## Strain normal to the plane of Bi2TeSeS (R3m) as a function of biaxial strain in the (0001) plane

Target: strain normal to the plane of Bi2TeSeS (R3m) equal to 1.14 % (tolerance 0.10 %). Varied: biaxial strain in the (0001) plane. Method: SevenNet-l3i5+D3(BJ), SevenNet 0.13.0. Calculations are available only at -1, -0.5, +0.5 and +1 %.

The first run, at -1 %, gives 1.43 %. The current value is too high. Since a crystal that is stretched in a plane usually gets thinner across it, the next setting is +0.5 %, which gives -0.72 %. Between -1 % and +0.5 % lies the target. The intermediate setting -0.5 % gives 0.72 %. Between -1 % and -0.5 %, which are neighbours in the set of settings, the result crosses 1.14 % without coming within the tolerance. Closest: -1 %, 1.43 %. Estimated position of 1.14 % by linear interpolation: about -0.80 %.